We search 12 crystals that contain tungsten for one with a density of states near the Fermi level of 0.57 states/eV per atom, within 0.03 states/eV per atom. One candidate at a time is calculated with r2SCAN in VASP. The structures used here are not relaxed with the same method. They were relaxed earlier with LDA. Below, the candidates are listed together with their mean atomic mass, which is known beforehand.

```
candidate	mean atomic mass (u)
AlCo6W (P4/mmm)	71
WMoSi4 (C2/m)	65
WBrO2 (P4/mmm)	74
W2Te (P-3m1)	165
W3Mo2 (C2/m)	149
TaWMoP3 (P3m1)	92
MnW3 (R-3m)	152
WClO2 (P4/mmm)	63
TaNbWP3 (P3m1)	92
WMoSi3Ge (P4mm)	73
WO2F (P4/mmm)	59
CrWMo2N4 (P-3m1)	60
```

For crystals that contain tungsten, earlier results give a useful rule: when the mean atomic mass is higher, the density of states near the Fermi level is mostly higher too. The choice below follows this rule.

Starting with W3Mo2, we obtain 0.45 states/eV per atom. The value is short of the target, so a crystal with a higher mean atomic mass comes next. For W2Te, with 165 u, the result is 0.81 states/eV per atom. Linear estimate: a mean atomic mass of about 154 u. Nearest candidate left: MnW3, with 152 u. Result: 0.67 states/eV per atom. The search ends here without a match. From the results so far and the rule that guided the search, the wanted crystal should have a mean atomic mass between 149 u and 152 u. None of the untried candidates falls in that range. The closest result was that of MnW3, at 0.67 states/eV per atom.